For SrTi2PbO6 (P4/mmm), we look for the strain along [001] under uniaxial stress at which the volume per atom comes to 12.23 Å³, allowing a deviation of 0.01 Å³. Each run uses PBE in Quantum ESPRESSO. Calculations are available only at the following settings: -3, -2, -1 and 0 %.

Starting at 0 %, the calculation yields 12.35 Å³.
Physics tells us that stretching a crystal usually gives it more volume. With the current value too high, the search moves to -2 %, which gives 12.24 Å³.
Here the result meets the target within the tolerance, and the search is complete after two runs.